Among 10 crystals of space group Cm that contain tellurium, the search looks for one with a band gap of 1.760 eV (within 0.070 eV). Each candidate is calculated separately with HSE06@PBE in GPAW. The geometries were not relaxed with the method used for the values here, but with PBEsol.

Below, the candidates are listed with their mean atomic mass, which did not need to be calculated for the search.

| candidate | mean atomic mass (u) |
|---|---|
| MgZnCd4Te6 | 108.74 |
| MgZnPb3Te5 | 134.93 |
| Zn4Be2Te2Se3S | 66.98 |
| CsRbTeSe4 | 94.55 |
| Cd6TeSe3S2 | 91.92 |
| MgCd5TeSe5 | 92.40 |
| Mg2TeSe | 63.80 |
| Zn4Te3O | 82.54 |
| ZnBe2CdTe3Se | 82.20 |
| AlGaTe3 | 95.90 |

Within crystals of space group Cm that contain tellurium, previous results show an opposite trend between the two properties: as the mean atomic mass increases, the band gap mostly decreases. The next candidate is chosen with this in mind.

Zn4Be2Te2Se3S is calculated first, with a result of 1.907 eV. That is above the target. The next candidate therefore has a higher mean atomic mass: ZnBe2CdTe3Se, at 82.20 u, which gives 2.438 eV. ZnBe2CdTe3Se did not follow the rule of thumb: its result lies further from the target. The mean atomic mass is therefore not all that matters. The search goes on. To bring the result down, the search picks a crystal with a higher mean atomic mass: MgZnCd4Te6 (108.74 u). It gives 1.787 eV. This is the crystal that was looked for, found after three runs.